At which pressure does Li3SeS2 (P4/mmm) reach a change in volume per atom of -17.42 %, to within 0.90 %? This is settled by PET-OMat-S calculations run in UPET. Of all possible settings, only 5, 10, 15 and 20 GPa can be used in a run.

First run at 15 GPa: -19.82 %. The value lies below the target. Since one run cannot tell which direction helps, a second is made at 10 GPa, with -15.29 %. Search ends without a match. The target of -17.42 % lies between the results for 10 GPa and 15 GPa, which are neighbouring settings, but neither is within tolerance. Closest is 10 GPa at -15.29 %. A straight line between the two results reaches the target at about 12.4 GPa.